My question here is simple: what shear strain between [110] and [001] brings the mean nearest-neighbour distance of GaAs (zinc blende) to 2.4567 Å, give or take 0.0010 Å? To find out, I ran MACE-MPA-0 calculations in MACE 0.3.16. Only the following settings could be computed: 0, +2.25, +4.5 and +6.75 %.

I started at 0 % and got 2.4851 Å. At the edge of the available range, the first setting gives a value above the target. The search is thus restricted to one side. Setting +4.5 % is tried next and yields 2.4658 Å. Fitting a straight line to the last two runs points to about +6.6 %. The nearest setting, +6.75 %, gives 2.4573 Å. This is within the tolerance, so the search is over.